At which biaxial strain in the (001) plane does the band gap of In3As2P (Pmm2) come to 0.30 eV, within 0.02 eV? r2SCAN+D3(BJ) calculations in VASP were used to find out. All calculations used structures previously relaxed at the r2SCAN level. The available runs covered -2, -1, 0, +1 and +2 %, and nothing in between or beyond.

The first run, at 0 %, gave 0.35 eV. This was too high. With only one run, the direction was not yet known, so a second run was made at -2 %. It gave 0.37 eV.

That step was in the wrong direction. A run at +1 % on the opposite side followed and returned 0.27 eV. Although 0.30 eV fell between the results for 0 % and +1 %, neither was within the tolerance, and these two settings were adjacent. The closest run was +1 %, which gave 0.27 eV. By linear interpolation, the target corresponded to about +0.6 %.

The runs described above are listed below in the order in which they were carried out.

| strain (%) | band gap (eV) |
|---|---|
| 0 | 0.35 |
| -2 | 0.37 |
| 1 | 0.27 |